We seek, among 12 crystals that contain molybdenum, a crystal whose density of states near the Fermi level equals 0.856 states/eV per atom to within 0.020 states/eV per atom, calculating the density of states near the Fermi level of each candidate in turn with VASP 6.6.1 using r2SCAN. The crystal structures used here had previously been relaxed with PBE. The table below gives the mean atomic mass of each candidate, which is known beforehand.

```
candidate	structure	mean atomic mass (u)
RuMo	WC type	98.5
WMoN	R3m	97.9
MoSi	P2_13	62.0
NbV2Mo2C5	I4/mmm	44.7
Ca2TiMoO6	Fm-3m	32.0
Nb2Mo2CN3	P3m1	54.0
Hf2TiMo	Heusler	125.2
Nb3MoSi4	Pm	60.9
TaCo3Ni3Mo	Pm	78.7
MoGe	P6/mmm	84.3
RuMoN2	P-3m1	56.3
RuMoN2	Pnnm	56.3
```

The choice of candidates was guided by earlier results for crystals that contain molybdenum, in which a higher mean atomic mass is mostly accompanied by a higher density of states near the Fermi level.

1. The search starts with Hf2TiMo, for which the calculation gives 1.813 states/eV per atom.
2. Because the last value is too high, Nb3MoSi4 is chosen next for its lower mean atomic mass of 60.9 u, yielding 0.525 states/eV per atom.
3. A straight line through the last two points indicates a mean atomic mass of about 77.4 u, and TaCo3Ni3Mo, whose mean atomic mass of 78.7 u is the nearest among the rest, returns 0.702 states/eV per atom.
4. Joining the last two results by a straight line suggests a mean atomic mass near 94.2 u. The nearest remaining candidate is WMoN, with 97.9 u, for which the result is 0.522 states/eV per atom.
5. Against expectation, WMoN takes the search further from the target, showing that the mean atomic mass does not account for everything. Since the target is undershot, the next candidate is RuMo, whose mean atomic mass is higher at 98.5 u, and it returns 0.862 states/eV per atom.

As this result meets the target within the tolerance, this crystal is the one being looked for, and the search was complete after five runs.